For Sc3InB (Pm-3m), the pressure is varied until the volume per atom reaches 19.93 Å³, within 0.20 Å³. Each value comes from CHGNet 0.3.0 in the chgnet package. Settings available for runs: 0, 3, 6 and 12 GPa. Intermediate values are not covered.

Starting at 6 GPa, the result is 18.89 Å³. The current result is too low, and pressure lowers the volume per atom. The search therefore moves to 0 GPa and obtains 20.31 Å³. A straight line through the last two runs reaches the target at about 1.6 GPa. The nearest available setting is 3 GPa, which gives 19.49 Å³. The search ends without a match. The target of 19.93 Å³ falls between the results of the neighbouring settings 0 GPa and 3 GPa, and both miss it by more than the tolerance. 0 GPa comes closest, at 20.31 Å³. Linear interpolation puts the target near 1.4 GPa.